Out of 11 crystals of space group P-43m that contain nitrogen, one with a volume per atom of 10.4 Å³ is sought, within 0.6 Å³. Each candidate is calculated in turn with PBE in the unnamed plane-wave code.

The table below gives the mean atomic mass of each candidate, known in advance.

```
candidate	mean atomic mass (u)
Y4Sn3N4	69.8
Si4N3	22.1
Ga4AsN3	49.5
YAl3N4	28.2
Si5N3	22.8
CaGe4N	57.4
ScAl3N4	22.7
Mo4N	79.6
Ga4Bi3N	115.0
Si3N4	20.0
Ta3CrN4	81.4
```

Earlier results for crystals of space group P-43m that contain nitrogen show that those with a higher mean atomic mass mostly have a larger volume per atom. This guides the choice of the next candidate.

The first calculation, for Ga4AsN3, gives 14.3 Å³.

Too high. The search moves to a lower mean atomic mass and takes YAl3N4 (28.2 u). Its result is 12.4 Å³.

Since the value is too high, Si3N4 is chosen next for its lower mean atomic mass, 20.0 u. It gives 10.1 Å³.

That settles it: this is the crystal that was looked for.